**Screening crystals that contain lanthanum for a target formation energy**

Question: which of 13 crystals that contain lanthanum has a formation energy of -0.613 eV/atom, within 0.100 eV/atom? The formation energy is calculated for one candidate at a time with r2SCAN in the unnamed code.

For each candidate, the volume per atom is already known from earlier calculations:

| candidate | structure | volume per atom (Å³) |
|---|---|---|
| LaZnSbO | P4/nmm | 21.46 |
| LaAlSnPbO6 | F-43m | 12.14 |
| La2ZnPd2Sn | Pc | 23.88 |
| KLaZr2O6 | P4/mmm | 14.11 |
| LaY2Cu3O6 | C2/m | 16.20 |
| La2NiSiTe6 | P4/mmm | 28.80 |
| ThLa2Cd3Ir3 | Amm2 | 22.86 |
| La2ScAlO6 | R3 | 13.36 |
| La2YO2 | I4/mmm | 29.46 |
| LaLuGa2O6 | I-42m | 11.20 |
| Ba2LaTaO6 | R-3 | 16.20 |
| LaSc2S4Br | P4/mmm | 29.51 |
| LaHfNO2 | I2_12_12_1 | 13.91 |

Within crystals that contain lanthanum, the volume per atom and the formation energy have tended to rise together: those with a larger volume per atom mostly have a higher formation energy. This informs the choice. Starting with La2ZnPd2Sn gives a formation energy of -0.779 eV/atom. The value is below target. A larger volume per atom should help, so La2NiSiTe6 (volume per atom 28.80 Å³) was run next and gives -0.618 eV/atom. That matches the target of -0.613 eV/atom, and the search ends after two runs.